At what strain along [010] under uniaxial stress does the volume per atom of CaMg3Se4 (Cm) come to 27.89 Å³, within 0.02 Å³? I answered this with r2SCAN+D3(BJ) calculations in the unnamed code. Because the available runs cover just -3.6, -2.4, -1.2 and 0 %, the question can only be answered to the resolution of these settings.

I started at −3.6 %, which gives 27.57 Å³. It is known that stretching a crystal usually gives it more volume. As the result up to this point was too low, this pointed towards −1.2 %, which gave 27.80 Å³.

The last two runs, joined by a straight line, point to about −0.3 %. At 0 %, the closest setting to that, the value is 27.89 Å³. This lies close enough to the target of 27.89 Å³, and the search was therefore stopped after three runs.